Which of 10 crystals of space group Pmm2 that contain tin has a maximum zone-centre phonon frequency without LO shift of 489 cm⁻¹, within 10 cm⁻¹? We calculated the maximum zone-centre phonon frequency without LO shift with PBE in the unnamed plane-wave code, one candidate at a time. As a starting point, the table below lists the volume per atom of each candidate as obtained in earlier calculations.

| candidate | volume per atom (Å³) |
|---|---|
| TiSnPb2O6 | 13.84 |
| Si2SnC | 17.72 |
| KLaSn2O6 | 13.85 |
| Sr2TiSnO6 | 13.14 |
| TaVSnC | 17.48 |
| ZrTiSn2O6 | 14.46 |
| SrHf2SnO6 | 14.50 |
| Ag5PdSn2 | 18.81 |
| Si7Sn | 22.08 |
| TaGeSnC | 19.96 |

For crystals of space group Pmm2 that contain tin, earlier results indicate that the maximum zone-centre phonon frequency without LO shift is mostly lower where the volume per atom is larger. The search made use of this relation. The calculation for TiSnPb2O6, taken first, gives 701 cm⁻¹. With the value above the target, the search moved to Si2SnC, a crystal with a larger volume per atom (17.72 Å³), which gives 717 cm⁻¹. The value for Si2SnC departs further from the target, against the expected trend, so the volume per atom evidently does not determine the outcome alone. Since the result is too high, TaGeSnC, whose volume per atom is larger at 19.96 Å³, was calculated next, giving 581 cm⁻¹. Fitting a straight line to the last two points, the target corresponds to a volume per atom near 21.48 Å³. Si7Sn, at 22.08 Å³, is the nearest candidate left and yields 488 cm⁻¹. With the tolerance met, this crystal is identified as the one sought.